Our target is a volume per atom of 18.464 Å³ for TiSi3O8 (P-4m2), with a tolerance of 0.005 Å³. The setting we vary is the strain along [001] under uniaxial stress, and each run uses rigid-ion Morse in LAMMPS. In this workflow the setting can take the values -1, 0, +1 and +2 % and nothing in between.

We start at -1 % and obtain 18.433 Å³. So far the result is too low, and stretching a crystal usually gives it more volume. The search therefore moves to +1 %, on the side that corrects this, and obtains 18.497 Å³. Fitting a straight line to the last two runs places the target at about 0.0 %. We take 0 %, the nearest available setting, which yields 18.466 Å³. The result is within the tolerance, which ends the search.